Using PBEsol in VASP 6.6.1, we look for the strain along [0001] under uniaxial stress at which NaLiNb2O6 (R3) has a density of 4.589 g/cm³, give or take 0.005 g/cm³. Calculations are only available at the following settings: -2, -1, 0, +1 and +2 %.

The first run, at 0 %, gives 4.565 g/cm³.
With the value too low at this point, the physics helps: stretching a crystal usually lowers its density. Following that, the next setting is -1 %, which gave 4.588 g/cm³.
That falls within the tolerance, which finishes the search after two runs.